## Finding the pressure at which Cs2TiCl6 (Fm-3m) reaches a target mean nearest-neighbour distance

The mean nearest-neighbour distance of Cs2TiCl6 (Fm-3m) is to reach 2.58 Å, within 0.01 Å, by a suitable choice of pressure. Calculations with r2SCAN in GPAW 26.7.0 find it. We may compute the crystal at 0, 2, 4 and 6 GPa and at no other setting.

The first run, at 0 GPa, gives 2.64 Å. Because pressure usually brings the atoms closer together, a result that is too high calls for 4 GPa next. It gives 2.58 Å. The result meets the target 2.58 Å within the tolerance, so no further run is needed.